## The minimum direct gap of GaIn3S4 (single layer) as a function of biaxial strain in its plane

The goal is a minimum direct gap of 2.813 eV for GaIn3S4 (single layer), within 0.020 eV. We vary the biaxial strain in its plane and calculate with HSE03 in VASP 6.6.1. Before these calculations, all structures had been relaxed with PBEsol. Calculations are available only at -1, -0.5, 0, +0.5 and +1 %.

At -1 %, the result is 2.992 eV. The search began at an end of the available settings. That result exceeds the target. The next candidate is -0.5 %, on the only side left. It yields 2.909 eV.

A linear estimate from the last two runs gives about +0.08 %. We run at 0 %, the closest setting, and obtain 2.820 eV. It matches the target of 2.813 eV within the tolerance. No further runs are needed.